### Searching among nitrogen-doped crystals for a target substitution energy

We search among 12 nitrogen-doped crystals for a crystal with a substitution energy of 2.65 eV, within 0.30 eV. We calculate the substitution energy for one candidate at a time with PBEsol in the unnamed code. Earlier calculations provide the change in volume per atom of each candidate, listed in the following table.

| candidate | crystal structure | defect | change in volume (%) |
|---|---|---|---|
| Ti3SiC2 | P6_3/mmc | N-doped, cell of 48 atoms | −0.385 |
| MgO | rock salt | N-doped, cell of 32 atoms | 0.967 |
| La2Si2O7 | P2_1/m | N-doped, cell of 44 atoms | 0.894 |
| HfNbAlC | P-3m1 | N-doped, cell of 32 atoms | −0.809 |
| Na3InP2O8 | C2/m | N-doped, cell of 42 atoms | 0.739 |
| Mg3TeO6 | R-3 | N-doped, cell of 40 atoms | 0.756 |
| Ti2AlC | P6_3/mmc | N-doped, cell of 32 atoms | −0.677 |
| ScB2 | P6/mmm | N-doped, cell of 24 atoms | −1.964 |
| La3GaO | Pm-3m | N-doped, cell of 35 atoms | 0.486 |
| Ba2ZrTiO6 | Fm-3m | N-doped, cell of 40 atoms | 0.547 |
| Ba2ZrSnO6 | P4/mmm | N-doped, cell of 40 atoms | 0.556 |
| Ni2B | I4/mcm | N-doped, cell of 24 atoms | 0.441 |

Among nitrogen-doped crystals, earlier results indicate that the change in volume per atom and the substitution energy mostly rise together, with a larger change in volume per atom pointing to a higher substitution energy. This guides the search.

We start with N-doped La2Si2O7 and obtain a substitution energy of 5.60 eV. The value exceeds the target. We therefore choose N-doped Ni2B, whose change in volume per atom is smaller at 0.441 %, and obtain 2.85 eV. This crystal is therefore the one we look for, and the search ends.